Finding the share of Bi replaced by Sb that gives MgBi2O6 (P4_2/mnm) the wanted lattice parameter a

The question for MgBi2O6 (P4_2/mnm) is which share of Bi replaced by Sb puts its lattice parameter a at 4.77 Å, allowing 0.01 Å either way. We find out with SevenNet-l3i5 calculations in SevenNet. Calculations were possible only at 0, 25, 50, 75 and 100 %.

We start at 100 %, which gives 4.72 Å.

With the first run at an extreme setting and its value too low, every remaining setting lies on one side of it. Of these, we take 75 % next, and it gives 4.77 Å.

With this result inside the tolerance, we can stop the search.